# Biaxial strain in the (100) plane required for a target density in Ni2AsP (C2/m)

For Ni2AsP (C2/m), the biaxial strain in the (100) plane giving a density of 6.808 g/cm³, within 0.009 g/cm³, is located through SevenNet-l3i5 calculations in SevenNet. The answer must come from runs at 0, +0.8, +1.6 and +2.4 %, since these are the only settings that can be computed.

A first calculation at +2.4 % yields 6.746 g/cm³.

The value is too low. Since stretching a crystal usually lowers its density, the next run uses +1.6 %, which gives 6.806 g/cm³.

With this result inside the tolerance, the search ends. It took two runs.